We sought, among 10 crystals of space group P1 that contain nitrogen, one with a density of 5.058 g/cm³, within 0.100 g/cm³. The density was calculated for one candidate at a time, using r2SCAN in VASP 6.6.1. The table below lists the known mean atomic mass of each candidate.

| candidate | mean atomic mass (u) |
|---|---|
| Sc4AlGa2BN8 | 29.32 |
| Zr3Si6Ge3N16 | 31.58 |
| AlGaAsN | 46.41 |
| MgZnIn2Si2N6 | 38.29 |
| Zn5CdW2N8 | 57.44 |
| Al3GaPN3 | 27.96 |
| CuAsN2 | 41.62 |
| Al3Ga2InN6 | 34.94 |
| Ta4Nb2CN2 | 105.52 |
| ZnCd5W2N8 | 69.20 |

The choice of the next candidate was based on earlier results for crystals of space group P1 that contain nitrogen, in which a higher mean atomic mass mostly accompanies a higher density.

With Sc4AlGa2BN8 as the first candidate, the density is 4.443 g/cm³.

The result falls short of the target. Moving to a higher mean atomic mass, we calculated Al3Ga2InN6 (34.94 u) and obtained 5.034 g/cm³.

The search among crystals stopped here, with the sought crystal identified after two runs.